Which of 10 crystals that contain zinc has a maximum zone-centre phonon frequency without LO shift of 270.15 cm⁻¹, within 5.00 cm⁻¹? The maximum zone-centre phonon frequency without LO shift is calculated with PBE+D3 in SIESTA 5.4.2, one candidate at a time. The following table gives the volume per atom for every candidate, taken from earlier calculations.

```
candidate	structure	volume per atom (Å³)
Mg5ZnSe6	P4/mmm	20.351
Zn4TeSe3	P-43m	24.043
Zn2TeSe	P3m1	26.418
MgZnO2	Cmmm	12.735
Zn3Te2Se	Cmc2_1	27.239
ZnS	P6_222	18.057
ZnCd3S4	P-43m	23.388
ZnTe	P6_222	26.101
ZnHg2Te3	Imm2	33.177
MgZnHgTe3	P3m1	32.765
```

The choice of candidates is guided by a trend seen in earlier results for crystals that contain zinc, in which a larger volume per atom is mostly accompanied by a lower maximum zone-centre phonon frequency without LO shift.

The search starts with Zn3Te2Se, which gives 225.15 cm⁻¹. The last result lies below the target, which points to a crystal with a smaller volume per atom. Zn4TeSe3, at 24.043 Å³, produces 217.16 cm⁻¹. Contrary to expectation, Zn4TeSe3 lies further from the target. The volume per atom alone does not decide the outcome, and the search goes on. Since the value is too low, the next candidate should have a smaller volume per atom. Mg5ZnSe6, with 20.351 Å³, gives 269.52 cm⁻¹. The result identifies this crystal as the one sought, which concludes the search.